Films with (110) faces that contain fluorine with a chosen ionisation energy

Here we look for a crystal among 10 films with (110) faces that contain fluorine with an ionisation energy of 9.465 eV, within 0.100 eV, calculating the ionisation energy with HSE06@PBE in GPAW candidate by candidate. The crystal structures were relaxed with r2SCAN before these calculations. Here are the candidates together with their band gap, as found in earlier calculations.

| candidate | crystal structure | film | band gap (eV) |
|---|---|---|---|
| NaF(110) | rock salt | 11.3 Å | 6.98 |
| K2SiF6(110) | Fm-3m | 5.7 Å | 8.90 |
| K2NaAlF6(110) | Fm-3m | 5.7 Å | 7.42 |
| Cs2SiF6(110) | Fm-3m | 6.3 Å | 8.40 |
| RbNaF2(110) | P4/mmm | 10.6 Å | 6.42 |
| CsKF2(110) | P4/mmm | 11.4 Å | 6.25 |
| Cs2TlMoF6(110) | Fm-3m | 13.5 Å | 2.38 |
| Rb2SiF6(110) | Fm-3m | 11.9 Å | 8.71 |
| SrF2(110) | fluorite | 8.2 Å | 7.50 |
| LiF(110) | rock salt | 4.3 Å | 7.65 |

For films with (110) faces that contain fluorine, earlier results point to a simple pattern: the band gap and the ionisation energy tend to rise together. A larger band gap mostly means a higher ionisation energy, and the choice follows from that.

1. Starting with Cs2TlMoF6(110), the calculation gives 4.231 eV.
2. Too low. Moving to a larger band gap, the next choice is LiF(110) (7.65 eV), which yields 8.640 eV.
3. From a straight line through the last two points, the target corresponds to a band gap of roughly 8.64 eV. Among the remaining crystals, Rb2SiF6(110) with 8.71 eV comes closest. It gives 9.857 eV.
4. Drawing a straight line through the two latest results, the target should lie near a band gap of 8.37 eV. The closest remaining candidate is Cs2SiF6(110) (8.40 eV), which yields 9.472 eV.

That is close enough to 9.465 eV, which makes this the crystal the search was after.